Calculations with PBEsol in VASP are used to answer one question: at which biaxial strain in the (001) plane does ScGa3O6 (Cm) reach a volume per atom of 10.831 Å³, within 0.030 Å³? The choice is restricted. Runs are possible at -3.6, -2.4, -1.2 and 0 %, and not at values in between.

Our first run is at 0 %. It yields 11.169 Å³. Here the result is too high. Since stretching a crystal usually gives it more volume, we can tell where to look rather than guess. The next run uses -1.2 %, and it yields 10.993 Å³.

A linear estimate from the last two runs puts the target at about -2.3 %. The closest setting we can use is -2.4 %, and it gives 10.824 Å³. That is close enough to 10.831 Å³, and we can stop here.